We sought to identify which of 15 crystals of space group P4/mmm that contain oxygen has a volume per atom of 12.73 Å³, to within 0.60 Å³, by calculating the volume per atom of one candidate at a time with WC in SIESTA 5.4.2. The mean atomic mass, which is already known for every candidate, is listed below.

```
candidate,mean atomic mass (u)
CaFeO2,32.0
ReWO6,58.3
MgScNO,24.8
ZrSnPb2O6,72.0
La2HgGeO6,64.7
Ba2NbFeO6,51.9
ZrTiSn2O6,47.3
Sr2CaPbO,87.7
BaSrO2,64.2
Sr2ZrSnO6,48.1
Ba4ZrHf2TiO12,61.9
BaCa2PbO,88.1
TiMnPb2O6,61.3
NaZr2BiO6,51.0
Sr2CoNiO5,41.4
```

The selection relied on a trend seen in earlier results for crystals of space group P4/mmm that contain oxygen, in which a higher mean atomic mass usually accompanies a larger volume per atom.

For the first candidate, Sr2CoNiO5, the calculation gave 11.90 Å³. The result lies below the target. The next candidate, ZrTiSn2O6, has a higher mean atomic mass (47.3 u) and gave 13.11 Å³. This crystal thus satisfies the target of 12.73 Å³ and concludes the search.